Selecting from crystals that contain sulfur by density

Task: among 13 crystals that contain sulfur, find one whose density is 4.664 g/cm³, within 0.100 g/cm³. The density comes from PBE+D3(BJ) calculations in VASP 6.6.1, done one at a time. The mean atomic mass of every candidate is known beforehand:

| candidate | structure | mean atomic mass (u) |
|---|---|---|
| TaNbPt2Se7S | Pm | 104 |
| ReWSe2S2 | P3m1 | 99 |
| W2Mo2SeS7 | P3m1 | 72 |
| CdGeS3 | R3m | 56 |
| Ga4In4Se7S | Pm | 83 |
| SiS2 | P2_1/c | 31 |
| Ga4Se3S | P3m1 | 68 |
| Ga2Cu2Se3S | P3m1 | 67 |
| W2SeS3 | P-3m1 | 90 |
| ZrSn2Se5S | P3m1 | 84 |
| Ta2PdSe4S2 | C2/m | 94 |
| WMoSe2S2 | P3m1 | 84 |
| Hf4Te2Se3S3 | Pm | 109 |

The search relies on a trend seen in earlier results for crystals that contain sulfur. Those with a higher mean atomic mass mostly have a higher density.

1. The first candidate is ZrSn2Se5S. Its density comes out as 5.616 g/cm³.
2. The result is above the target. A crystal with a lower mean atomic mass is next, W2Mo2SeS7 at 72 u, and it gives 6.774 g/cm³.
3. For W2Mo2SeS7 the value went the wrong way, contrary to the rule of thumb. The mean atomic mass alone does not decide the outcome, and the search continues. Since the value is too high, CdGeS3 is chosen next for its lower mean atomic mass, 56 u. It gives 4.722 g/cm³.

This crystal meets the target, which ends the search after three runs.